This entry records a search for the biaxial strain in the (001) plane that brings the strain normal to the plane of PtH4 (I4_1md) to 3.284 %, with a tolerance of 0.400 %. Each run uses PET-OMAD-S in UPET. The settings open to calculation are limited to -2, -1, +1 and +2 %.

A first run at -1 % yields 1.753 %. At this stage the result is too low. It is known that a crystal that is stretched in a plane usually gets thinner across it, so the search moved to -2 %, which gave 3.470 %. As this is within the tolerance around the target, the search ends. By interpolation, a value of exactly 3.284 % corresponds to about -1.89 %.